### The pressure at which AlP (zinc blende) reaches a target mean nearest-neighbour distance

The question here is which pressure gives AlP (zinc blende) a mean nearest-neighbour distance of 2.3292 Å, within 0.0030 Å. We calculate the mean nearest-neighbour distance with PBEsol+D3, using GPAW. Our runs are limited to the settings 0, 2, 4, 6 and 8 GPa.

We start at 0 GPa and obtain 2.3603 Å. The current value is too high, and pressure usually brings the atoms closer together. The next setting is therefore 2 GPa. It returns 2.3435 Å. From a linear estimate based on the last two runs, we expect the target near 3.7 GPa. We run at 4 GPa, the closest available setting, and obtain 2.3282 Å. This meets the target of 2.3292 Å within the tolerance, and the search finishes after three runs.